Which strain along [110] under uniaxial stress gives BeSe (zinc blende) a transverse strain of -0.463 % within 0.050 %? Runs with PBE in ABINIT answer this. Calculations can be run at -2.4, -1.2, +1.2 and +2.4 % and at no other settings.

Starting at +1.2 %, the result is -0.240 %.

As a crystal that is stretched in one direction usually shrinks across it, a value that is too high points to +2.4 %. That run gives -0.484 %. The search is complete after two runs, as this result lies within tolerance.